Matching a target band gap within crystals that contain selenium

Which of 12 crystals that contain selenium reaches a band gap of 1.0 eV? A deviation of up to 0.1 eV is accepted. The candidates are calculated one after the other, using PBE0 in the unnamed plane-wave code. The following table gives each candidate with its mean atomic mass, known beforehand.

```
candidate,structure,mean atomic mass (u)
SnPSe3,P2_1/c,77.3
CdSe,zinc blende,95.7
CaSe,rock salt,59.5
TlBiSe2,R-3m,142.8
GeSe2,I-42d,76.9
MgSe,wurtzite,51.6
CaSe,zinc blende,59.5
PbSe,rock salt,143.1
SnSe2,CdI2 type,92.2
MgHgSe2,P-4m2,95.7
CdSe,NiAs type,95.7
InSe,P-6m2,96.9
```

Guide for the search: earlier results for crystals that contain selenium. In these, the band gap is mostly smaller where the mean atomic mass is higher. The search starts with InSe. The calculated band gap is 2.1 eV. Since the value is too high, TlBiSe2 follows. Its mean atomic mass of 142.8 u is higher. The calculation gives 1.1 eV. Its value meets the target of 1.0 eV within the tolerance. The search stops with this crystal.